This search looks among 10 crystals of space group Pm-3m for one with a longitudinal speed of sound of 6.96 km/s, within 0.20 km/s. Candidates are calculated one by one with SevenNet-l3i5 in SevenNet 0.13.0. For each candidate, the known mean atomic mass is shown in the table.

```
candidate  mean atomic mass (u)
AlFe3C                     41.3
VCo3N                      48.3
Sr3MgO                     60.6
Zr3InN4                    55.6
InFe3C                     58.9
Ti4C3N                     30.2
Te                        127.6
VFe3N                      46.5
YTi3N                      49.3
Sr3PbO                     97.2
```

For crystals of space group Pm-3m, earlier results link the mean atomic mass and the longitudinal speed of sound. A higher mean atomic mass mostly means a lower longitudinal speed of sound. The choice of candidates follows this rule.

Sr3MgO is the first candidate. It gives 4.09 km/s.

The value falls short of the target. Ti4C3N, whose mean atomic mass is lower at 30.2 u, is calculated next. It gives 9.74 km/s.

Joining the last two results by a straight line points to a mean atomic mass near 45.2 u. VFe3N is nearest among those left, with 46.5 u, and gives 5.42 km/s.

The last two results, on a straight line, put the target near 40.7 u in mean atomic mass. The nearest remaining candidate, AlFe3C (41.3 u), gives 6.92 km/s.

This crystal is the one we looked for. The search ends here.